Reaching a target electron affinity in GeS (single layer) by varying the strain along the line at right angles to a shortest lattice vector under uniaxial stress

At which strain along the line at right angles to a shortest lattice vector under uniaxial stress does the electron affinity of GeS (single layer) come to 3.032 eV, within 0.007 eV? This is determined here by calculations with HSEsol, carried out in VASP. The crystal structures used here had been relaxed beforehand with PBEsol. Only the settings -1.2, 0, +1.2 and +2.4 % were available for the runs.

The search begins at 0 %, with a result of 3.088 eV. The result exceeds the target, and one run is not enough to tell which way to go. At +2.4 %, the second run yields 3.172 eV. A straight line through the last two runs reaches the target at about -1.6 %. The nearest available setting is -1.2 %, which gives 3.034 eV. This meets the target of 3.032 eV within the tolerance, so the search stops after three runs.